**Worked example: the strain along [100] under uniaxial stress at which ZrTe5 (Cmcm) reaches a given volume per atom**

The task is to find the strain along [100] under uniaxial stress at which ZrTe5 (Cmcm) has a volume per atom of 32.715 Å³, within 0.030 Å³. Each trial is a PBE+D3(BJ) calculation in VASP. The calculations can be carried out only at the following settings: 0, +1, +2 and +3 %.

The opening run is made at 0 %, and it returns 32.112 Å³. As the current value is too low and stretching a crystal usually gives it more volume, the search moves to +2 %. This gives 32.509 Å³. A straight line through the last two runs reaches the target at about +3.0 %. The nearest available setting is +3 %, which gives 32.727 Å³. That result is close enough to the target of 32.715 Å³, and the search ends after three runs.